Finding the pressure that gives H4C4NO (C2/c) a set minimum optical phonon frequency

Task: find the pressure at which H4C4NO (C2/c) has a minimum optical phonon frequency of 99.36 cm⁻¹ ± 2.00 cm⁻¹, using rVV10 in the unnamed code. Calculations are limited to the settings 0, 1.5, 3 and 4.5 GPa.

A first calculation at 3 GPa yields 91.27 cm⁻¹. The result is below the target, and the direction to move is not yet known. A run at 1.5 GPa gives 80.88 cm⁻¹. From a straight line through the last two points, the target lies at about 4.2 GPa. At 4.5 GPa, the nearest available setting, the run gives 98.00 cm⁻¹. The result is close enough to 99.36 cm⁻¹, and the search ends here.

For reference, the following table collects the runs described above in the order in which they were made.

| pressure (GPa) | min. optical phonon at Γ (cm⁻¹) |
|---|---|
| 3 | 91.27 |
| 1.5 | 80.88 |
| 4.5 | 98.00 |